Calculations with SIESTA 5.4.2 at the WC level are employed to determine the thickness of a film with (010) faces at which the electron affinity of ZnHg3Te2Se2 (Cm) equals 3.81 eV within 0.04 eV. Structural relaxation preceded the calculations and was performed with PBEsol. Only the settings 4.4, 6.6, 8.7 and 10.9 Å are accessible to the calculations, which restricts the comparison to these points.

Starting at 4.4 Å, one obtains 3.42 eV.

A value that is too low at the very end of the range leaves only the settings on one side to be tried, and the search accordingly moved to 6.6 Å, where the result was 3.82 eV.

As this result falls within the tolerance around the target of 3.81 eV, the search stopped at this point.